For HfO2 (P4_2/nmc), the biaxial strain in the (001) plane is sought at which the mean nearest-neighbour distance equals 2.0574 Å within a tolerance of 0.0007 Å. The calculations are done with PBEsol in VASP 6.6.1. The settings for which runs can be made are limited to 0, +0.5, +1 and +1.5 %. Values between or beyond these cannot be calculated.

A first run is made at +1 %. It gives 2.0669 Å.

With the value too high, the choice of the next setting follows from physics: stretching a crystal usually moves its atoms apart. The run at +0.5 % gives 2.0621 Å.

Taking the last two runs and assuming a straight line, the target is expected near +0.01 %. The nearest possible setting is 0 %, and it gives 2.0573 Å.

This is within the tolerance, and the search ends here.